Using Quantum ESPRESSO with PBEsol, we search for the pressure at which the lattice parameter c of AlMoN2 (P-3m1) equals 5.2639 Å within 0.0010 Å. Calculations can only be run at the following settings: 0, 1.5, 3 and 6 GPa.

Starting at 0 GPa, we obtain 5.2706 Å. The value so far is too high. Since pressure usually shortens the lattice parameters, the next setting should be 3 GPa, which gives 5.2575 Å. From a straight line through the two most recent points, the target lies near 1.5 GPa. At 1.5 GPa, the nearest available setting, the result is 5.2640 Å. That is within the tolerance, so the search finishes after three runs.